Using PET-OMAD-S+D3(BJ) in UPET, we search 14 crystals of space group P3m1 for one with an elastic constant C12 of 35.6 GPa, allowing a deviation of 3.0 GPa. Candidates are calculated one at a time.

We start from the mean nearest-neighbour distance of each candidate, which earlier calculations have already provided:

| candidate | mean nearest-neighbour distance (Å) |
|---|---|
| Mg3Te2S | 2.5805 |
| Mg2ZnCdSe4 | 2.5019 |
| Al2Ga2Te2SeS | 2.4893 |
| AlGaIn4P6 | 2.4306 |
| W4Te3Se5 | 2.5633 |
| AlGaIn4N6 | 2.0212 |
| Cd6TeSe3S2 | 2.5712 |
| AlGaIn4As6 | 2.5204 |
| MgCdPI | 2.5372 |
| Zn2IN | 2.1151 |
| ZnCdSe2 | 2.4659 |
| ZnCd2HgS4 | 2.4254 |
| Si5PbC6 | 1.8965 |
| Zn2PCl | 2.3095 |

Among crystals of space group P3m1, earlier results suggest that the elastic constant C12 is mostly lower when the mean nearest-neighbour distance is larger. The search makes use of this trend.

1. For AlGaIn4P6, the first candidate, the calculated elastic constant C12 is 57.0 GPa.
2. Since the result is above the target, we look for a larger mean nearest-neighbour distance. Cd6TeSe3S2, at 2.5712 Å, gives 49.5 GPa.
3. That is too high. Moving to a larger mean nearest-neighbour distance, we take Mg3Te2S, whose mean nearest-neighbour distance is 2.5805 Å. Its result is 35.0 GPa.

Since this is close enough to 35.6 GPa, we have found the crystal and stop here after three runs.